My aim was a crystal with a band gap of 1.442 eV, within 0.040 eV, chosen from 9 crystals that contain antimony. I calculated each candidate's band gap in turn with rSCAN in GPAW 26.7.0. I used crystal structures that had already been relaxed with r2SCAN. For every candidate, the mean atomic mass is already known:

| candidate | structure | mean atomic mass (u) |
|---|---|---|
| Al6GaSbAs6 | Cm | 57.4 |
| In2SbP | P3m1 | 95.6 |
| Mg3Sb2 | Pn-3m | 63.3 |
| Na6SbPTe8 | Amm2 | 82.0 |
| K2CuSbBr6 | Fm-3m | 74.3 |
| KSnSb | P6_3mc | 93.2 |
| GaBSbAs | Pmm2 | 69.3 |
| Al3GaSbAs3 | Pm | 62.1 |
| GaIn2SbAs2 | I-4m2 | 95.2 |

In earlier results for crystals that contain antimony, a higher mean atomic mass is mostly paired with a smaller band gap. I used that pattern to decide which candidate to try.

I began with Na6SbPTe8 and got 0.000 eV.

The value is too low, so the next candidate has a lower mean atomic mass: Al6GaSbAs6, at 57.4 u, giving 1.422 eV.

This crystal fits the target of 1.442 eV, and I stopped there after two runs.